Among 12 phosphorus-doped crystals, we look for one with a change in volume per atom of -2.404 %, within 0.200 %. Each candidate is calculated in turn with r2SCAN+D3(BJ)-ATM in the unnamed code.

The candidates and their distances to the site's neighbours, as found in earlier calculations, are these:

| candidate | crystal structure | defect | mean distance to neighbours (Å) |
|---|---|---|---|
| BiVO4 | I4_1/amd | P-doped, cell of 36 atoms | 2.21 |
| Ti5C2N3 | C2/m | P-doped, cell of 30 atoms | 2.30 |
| Sr3V2O8 | R-3m | P-doped, cell of 52 atoms | 2.21 |
| Mg3Cd3Se5S | P3m1 | P-doped, cell of 48 atoms | 2.51 |
| MoSeS | R3m | P-doped, −3% biaxial strain in the (0001) plane, cell of 36 atoms | 2.38 |
| PdSeS | Pca2_1 | P-doped, cell of 24 atoms | 2.32 |
| Hf5Te4 | I4/m | P-doped, cell of 27 atoms | 2.68 |
| Ca2Ta2O7 | Fd-3m | P-doped, cell of 44 atoms | 2.37 |
| AlCdBiTe | R3m | P-doped, cell of 28 atoms | 2.45 |
| Ga2TeS2 | I4_1md | P-doped, cell of 30 atoms | 2.33 |
| GaAgSe2 | I-42d | P-doped, cell of 32 atoms | 2.36 |
| V2AlC | P6_3/mmc | P-doped, cell of 32 atoms | 2.17 |

Earlier results for phosphorus-doped crystals show that those with a larger distance to the site's neighbours mostly have a smaller change in volume per atom. This guides the choice among the candidates.

Starting with P-doped V2AlC, we obtain a change in volume per atom of 3.148 %. Too high. The next candidate should have a larger distance to the site's neighbours, so we take P-doped AlCdBiTe (2.45 Å). Its result is -2.315 %. This result lies within the tolerance, which identifies the crystal being searched for.